Which of these 10 crystals with the antifluorite structure has an elastic constant C12 of 107.05 GPa, to within 4.00 GPa? We find out by calculating candidates one after another with PET-OMAD-S in UPET. For each candidate, the mean nearest-neighbour distance from earlier calculations is listed below.

\begin{tabular}{lr}
\hline
candidate & mean nearest-neighbour distance (Å) \\
\hline
Ru2P & 2.373 \\
K2Te & 3.504 \\
Mg2Sb & 2.979 \\
Li2Se & 2.575 \\
Mg2Ge & 2.753 \\
Rb2Se & 3.443 \\
K2Se & 3.296 \\
Al2Pt & 2.553 \\
Na2Se & 2.937 \\
Ca2Si & 3.068 \\
\hline
\end{tabular}

Earlier results for crystals with the antifluorite structure show that a larger mean nearest-neighbour distance mostly goes with a lower elastic constant C12. We use that to guide the choice.

1. The first candidate is K2Te, and its elastic constant C12 comes out at 7.98 GPa.
2. Since the value is too low, we try Li2Se, which has a smaller mean nearest-neighbour distance of 2.575 Å. Result: 18.98 GPa.
3. Too low. Next is Ru2P, whose mean nearest-neighbour distance is smaller at 2.373 Å, and it gives 118.64 GPa.
4. Above target, so on to Al2Pt, where the mean nearest-neighbour distance is larger (2.553 Å). It gives 108.89 GPa.

The search is done, since this crystal is the match. Total: four runs.